# Finding a crystal with a target minimum direct gap among crystals that contain silicon

This search runs through 8 crystals that contain silicon, one GLLB-SC calculation in GPAW at a time, until a minimum direct gap of 4.476 eV, within 0.300 eV, turns up. The structures come from an earlier relaxation with PBEsol.

For each candidate, the table lists the mean atomic mass, which is known beforehand.

```
candidate          mean atomic mass (u)
ZrSi5N8 (I-4)                        25
Si3GeO8 (P-4)                        24
Si7Ge8Sn (P-4m2)                     56
ZrHf2Si2GeN8 (C2)                    49
Mg3ZnSi4N8 (P1)                      23
MoSi2 (P6_222)                       51
Si5Ge (Imm2)                         36
SiO2 (P4_32_12)                      20
```

In earlier results for crystals that contain silicon, candidates whose mean atomic mass is higher mostly have a minimum direct gap that is smaller. This guides which one the search tries. For MoSi2, the first candidate, the calculation returns 0.727 eV. To raise the value, we try Si5Ge, with a mean atomic mass of 36 u, which is lower. It returns 1.459 eV. That is too low, so we pick a crystal with a lower mean atomic mass: Si3GeO8, with 24 u. It gives 8.901 eV. That is too high, so we pick a crystal with a higher mean atomic mass: ZrSi5N8, with 25 u. It gives 5.522 eV. Here the trail runs out. To reach 4.476 eV, the crystal should have a mean atomic mass between 25 u and 36 u, judging by the results so far and the rule that steers the search. None of the remaining candidates lies in that range. The nearest result comes from ZrSi5N8, which reaches 5.522 eV.